# Search over biaxial strain in the (0001) plane for a target volume per atom of MnGeO3 (R3c)

This search looked for the biaxial strain in the (0001) plane that brought the volume per atom of MnGeO3 (R3c) to 10.22 Å³, within 0.02 Å³, using PBE calculations in VASP. No runs were possible at settings other than -3.6, -2.4, -1.2 and 0 %.

The starting point was -2.4 %, where the value came out as 10.07 Å³. The last value was too low. The next setting, 0 %, was taken from the side indicated by the fact that stretching a crystal usually gives it more volume, and the run gave 10.36 Å³. A linear estimate from the last two runs put the target at about -1.2 %, so the next run was at -1.2 %, the closest setting available. It gave 10.21 Å³. The result matched the target of 10.22 Å³ within the tolerance, and no further runs were made.